Using PBE in GPAW 26.7.0, we calculate the ionisation energy of 12 films with (100) faces in sequence until one reaches 6.04 eV within 0.10 eV. Below, each candidate is given with its mean nearest-neighbour distance from prior calculations.

| candidate | crystal structure | film | mean nearest-neighbour distance (Å) |
|---|---|---|---|
| Bi2Se3(100) | Pnma | 17.5 Å | 2.78 |
| Cd2SnF6(100) | I4/mmm | 5.9 Å | 2.32 |
| ZrHfO4(100) | Cmmm | 10.3 Å | 2.03 |
| In2AsP(100) | Pmn2_1 | 4.3 Å | 2.55 |
| Ga5Sb4As(100) | Imm2 | 4.3 Å | 2.57 |
| GaAlAs2(100) | C2 | 8.1 Å | 2.47 |
| Zn3SO2(100) | Imm2 | 6.9 Å | 1.99 |
| Sr2ZrTiO6(100) | I4/m | 8.5 Å | 2.06 |
| SnO2(100) | rutile | 9.6 Å | 2.05 |
| In2SeS2(100) | C2 | 14.8 Å | 2.57 |
| TiSiO4(100) | Cmmm | 6.3 Å | 1.77 |
| Na2HgO2(100) | I4/mmm | 5.2 Å | 2.07 |

Among films with (100) faces, previous calculations indicate that those with a larger mean nearest-neighbour distance tend to have a lower ionisation energy. The search uses this trend.

The search begins with TiSiO4(100). Its calculated ionisation energy is 7.78 eV.

The value is too high. Next comes Cd2SnF6(100), with a larger mean nearest-neighbour distance of 2.32 Å, giving 5.78 eV.

The result falls short of the target. We turn to Sr2ZrTiO6(100), whose mean nearest-neighbour distance is smaller at 2.06 Å, and obtain 5.95 eV.

No further candidates need to be examined, since this crystal meets the tolerance.